Finding the right Debye temperature among crystals that contain magnesium

We look for a Debye temperature of 479.15 K, within 7.00 K, among 14 crystals that contain magnesium. The Debye temperature is calculated with PET-MAD-S 1.6 in UPET, one candidate at a time.

The mean atomic mass is already known for every candidate. Here it is:

```
candidate     structure  mean atomic mass (u)
LaYMgOs           F-43m                110.59
MgSc3Ag4          Im-3m                 73.83
MgCd5TeSe5           Cm                 92.40
Mg3Zn2Cd4Se9         Cm                 75.78
MgHgTeSe            R3m                107.87
Mg3Se2S            Imm2                 43.82
MgZnH3F              Cm                 18.62
MgCdHgTe3          P3m1                120.02
Mg4CdSe5            R3m                 60.45
Mg4HgTe5            R3m                 93.58
Mg5Te3Se2          R-3m                 66.23
Mg5HgTe4Se2        P3m1                 82.54
MgIn2SnAs4           P1                 84.04
Mg3Be2Se4S        I-4m2                 43.89
```

Earlier results for crystals that contain magnesium link the two properties the opposite way: a higher mean atomic mass mostly comes with a lower Debye temperature. This holds for crystals that contain magnesium, and we use it to guide the choice.

We start with Mg3Be2Se4S. The result is 337.95 K.

That is too low. So next we pick a crystal with a lower mean atomic mass: MgZnH3F, at 18.62 u. It gives 480.46 K.

That is close enough to 479.15 K. This crystal is the one we wanted.